Locating the pressure at which WMoTeSe3 (P3m1) attains a given lattice parameter a

At which pressure does the lattice parameter a of WMoTeSe3 (P3m1) come to 3.310 Å, within 0.003 Å? This was determined from PBE+D3(BJ) calculations performed in GPAW. Runs are available at 0, 1.5, 3 and 4.5 GPa and at no other settings.

The first run was performed at 0 GPa and gave 3.326 Å. It is known that pressure usually shortens the lattice parameters. With the current value too high, the search moved to 1.5 GPa, where the result was 3.308 Å. With this value inside the tolerance, the search was concluded.